Search over share of S replaced by Se for CuCSN (R3m). Goal: volume per atom = 18.33 Å³ within 0.10 Å³. Runs: HSE06, the unnamed code. Runs are available only at 0, 25, 50, 75 and 100 %.

Initial setting 50 %, result 19.18 Å³. To see which way to go from a value that is too high, run at 25 %. It gives 18.55 Å³. Still short of the target. Further on at 0 % gives 17.94 Å³. The two neighbouring settings 0 % and 25 % bracket the target of 18.33 Å³, yet both results are outside the tolerance, so the search stops here. Nearest result: 18.55 Å³, for 25 %. Linear estimate of where the target would be reached: 16 %.